For BN (P6_3/mmc), the question is which biaxial strain in the (0001) plane gives a minimum direct gap of 3.632 eV, with a tolerance of 0.020 eV. The runs use rev-vdW-DF2 in VASP. Calculations are available only at -4.5, -3, -1.5 and 0 %.

The search begins at 0 %, which gives 3.517 eV. At the first setting, which lies at the edge of the range, the value was too low. The search continues on the only side left, with -3 %, and the result is 3.767 eV. Drawing a straight line through the last two results puts the target near -1.4 %. The run is made at -1.5 %, the nearest available setting, and gives 3.635 eV. The target is reached within the tolerance, and the search finishes here.